Which of 8 sheets that contain germanium has an effective hole mass of 0.549 mₑ, within 0.006 mₑ? I calculated the effective hole mass with r2SCAN in GPAW, one candidate at a time. The following table shows, for every candidate, the minimum direct gap known from earlier calculations.

```json
[
  {"candidate": "ScGeBiSe4", "minimum direct gap (eV)": 1.4},
  {"candidate": "GaGe2SbS5", "minimum direct gap (eV)": 0.9},
  {"candidate": "ScGeBiTe4", "minimum direct gap (eV)": 1.1},
  {"candidate": "Ge2SeS3", "minimum direct gap (eV)": 0.7},
  {"candidate": "Ge3TeSeS4", "minimum direct gap (eV)": 0.8},
  {"candidate": "GeSn2Se3S3", "minimum direct gap (eV)": 1.4},
  {"candidate": "ScGe2SbS5", "minimum direct gap (eV)": 1.0},
  {"candidate": "ScGeBiS4", "minimum direct gap (eV)": 1.6}
]
```

I relied on a trend seen in earlier results for sheets that contain germanium: where the minimum direct gap is larger, the effective hole mass is mostly larger as well.

For the first candidate, Ge3TeSeS4, the effective hole mass is 0.401 mₑ. Too low, so I looked for a larger minimum direct gap and took GeSn2Se3S3 (1.4 eV). The result is 0.529 mₑ. Since the result is too low, the next candidate has a larger minimum direct gap. I chose ScGeBiS4 (1.6 eV), which gives 0.549 mₑ. So this is the crystal that the search was meant to find, reached after three runs.